We searched 11 crystals of space group C2/m for a formation energy of −2.7387 eV/atom within 0.0900 eV/atom, running HSE06 in VASP 6.6.1 on one candidate at a time. The volume per atom of each candidate was known from earlier calculations:

| candidate | volume per atom (Å³) |
|---|---|
| SiO2 | 8.12 |
| Ca2LuRuO6 | 12.64 |
| Ca2ScRuO6 | 11.91 |
| ZnPb4Te5 | 32.67 |
| CdPb4Te5 | 33.19 |
| YCu3Bi2O6 | 16.49 |
| HgPb4Te5 | 33.38 |
| LaGaAu2O4 | 15.64 |
| MgVO2 | 9.61 |
| Y2Cu3BiO6 | 15.87 |
| Ca2HgC3N6 | 14.48 |

We relied on a trend seen earlier for crystals of space group C2/m, where those with a larger volume per atom mostly also had a higher formation energy.

The search began with LaGaAu2O4, at −1.6280 eV/atom. Since the result was too high, we chose SiO2, with a smaller volume per atom of 8.12 Å³. It gave −2.7542 eV/atom. With this result the crystal was identified, and the search was complete.